The question is what strain along [001] under uniaxial stress brings the density of Pb10SeS9 (C2/m) to 7.436 g/cm³, give or take 0.006 g/cm³. It is settled by r2SCAN calculations in VASP 6.6.1. Runs are possible only at 0, +1.5, +3 and +4.5 %.

First run at 0 %: the result is 7.521 g/cm³.
+3 % is tried next because the value so far is too high and stretching a crystal usually lowers its density. The result is 7.439 g/cm³.
That meets the target of 7.436 g/cm³ within the tolerance, so no further runs are needed.